This page follows a search among 11 crystals of space group Immm for a maximum atomic spin moment of 0.5 μB, within 0.1 μB. Each candidate gets its own PBE calculation in SIESTA. The crystal structures used here are relaxed beforehand with PBEsol. Earlier calculations give the density of states near the Fermi level for every candidate, as the following table shows.

```
candidate,DOS within 0.2 eV of the Fermi level (states/eV per atom)
AlCo2Rh,0.97
Zr2VN3,0.45
CrGaF5,0.16
Nb2CrCN2,0.51
CrGa4,0.41
Mn2CoO3,0.56
AlCo2Ir,0.99
Ni2Pt,1.46
Co2Pd,1.11
CoMo3,1.04
Ni2Au,1.64
```

For crystals of space group Immm, earlier results link a higher density of states near the Fermi level to a smaller maximum atomic spin moment in most cases, and we pick candidates accordingly.

We begin with Ni2Pt and obtain a maximum atomic spin moment of 0.7 μB.

Since the value is too high, we try Ni2Au, which has a higher density of states near the Fermi level (1.64 states/eV per atom). It gives 0.5 μB.

That makes this crystal the one we want, and we stop here.